Finding a crystal with a given electron affinity among sheets that contain bismuth

We look for a crystal with an electron affinity of 4.653 eV, allowing 0.008 eV. There are 8 candidates, all sheets that contain bismuth. The calculations use LDA in CP2K, one candidate at a time. Relaxation of the structures was done earlier, with r2SCAN+D3(BJ). We already have the band gap of each candidate from earlier calculations. They are listed below.

\begin{tabular}{lrr}
\hline
candidate & form & band gap (eV) \\
\hline
In2Bi2Sb2Te9 & 2 layers & 0.26 \\
BiSb5Te9 & 2 layers & 0.46 \\
GeBiTe3 & 3 layers & 0.49 \\
Bi2Te3 & single layer & 0.88 \\
AgBiP2Se6 & 2 layers & 1.21 \\
Bi2Sb2Te5Se & 3 layers & 0.32 \\
Bi3SbTe6 & 2 layers & 0.57 \\
Bi5SbTe9 & single layer & 0.77 \\
\hline
\end{tabular}

Earlier results for sheets that contain bismuth help here. In these, the electron affinity is mostly smaller when the band gap is larger.

Bi5SbTe9 is calculated first. Its electron affinity is 4.676 eV.

That is too high. So a crystal with a larger band gap is next: Bi2Te3, with 0.88 eV. It gives 4.654 eV.

So this is the crystal we wanted. It meets 4.653 eV.